The task was to find a crystal with a mean nearest-neighbour distance of 2.56 Å, within 0.02 Å, among 13 crystals that contain iron. Calculations used MACE-MPA-0 in MACE, one crystal after another. For each candidate, the mean atomic mass was known in advance. The table gives it.

| candidate | structure | mean atomic mass (u) |
|---|---|---|
| Fe3Ni5 | Pmm2 | 58 |
| MnFe2Ni9 | Cmmm | 58 |
| FeCoB2 | Imma | 34 |
| TiFe2Co2Ni7 | P-4m2 | 57 |
| MnFe2Co4Ni5 | Pmm2 | 58 |
| CaTaFePbO6 | F-43m | 58 |
| FeNiPt | P3m1 | 103 |
| FeBO3 | R-3c | 23 |
| Fe2NiPdB4 | Pm | 40 |
| AlFeCo2 | Heusler | 50 |
| FeCo6 | R-3m | 58 |
| MnFe3 | P4/mmm | 56 |
| AlFe2O4 | spinel | 29 |

Earlier results for crystals that contain iron showed a pattern. Those with a higher mean atomic mass mostly had a larger mean nearest-neighbour distance. This guided the choice.

The search began with MnFe3, which gave 2.46 Å. The result was below the target. We chose Fe3Ni5, whose mean atomic mass was higher at 58 u. It gave 2.49 Å. This was too low. We picked FeNiPt, with a higher mean atomic mass of 103 u. The result was 2.55 Å. That was within the tolerance, so this crystal was the one sought. No more crystals were tried.